We sought to identify which of 12 crystals of space group Cmcm has a maximum zone-centre phonon frequency without LO shift of 325 cm⁻¹, to within 20 cm⁻¹, by calculating the maximum zone-centre phonon frequency without LO shift of one candidate at a time with MACE-MPA-0 in MACE 0.3.16.

For reference, the previously calculated volume per atom of each candidate is given in the table.

| candidate | volume per atom (Å³) |
|---|---|
| Mo3B | 13.1 |
| LaLu2NbO7 | 13.5 |
| YSc2N3 | 12.7 |
| Li2AgP | 16.9 |
| CaSe4S | 30.8 |
| MgSb2O5 | 14.4 |
| GdYCuO4 | 12.9 |
| CaSeO4 | 14.7 |
| BaPdS2O | 20.8 |
| LaTi2NbO7 | 12.7 |
| Li2AgBi | 21.7 |
| BaZr2PbO6 | 15.1 |

For crystals of space group Cmcm, previous calculations indicate that those with a larger volume per atom mostly have a lower maximum zone-centre phonon frequency without LO shift, and the next candidate was chosen on this basis. LaLu2NbO7 was calculated first, with a maximum zone-centre phonon frequency without LO shift of 857 cm⁻¹. To lower the value, a candidate with a larger volume per atom was selected. CaSe4S, with 30.8 Å³, gave 330 cm⁻¹. As the value lies within the tolerance, this is the crystal sought, found after two runs.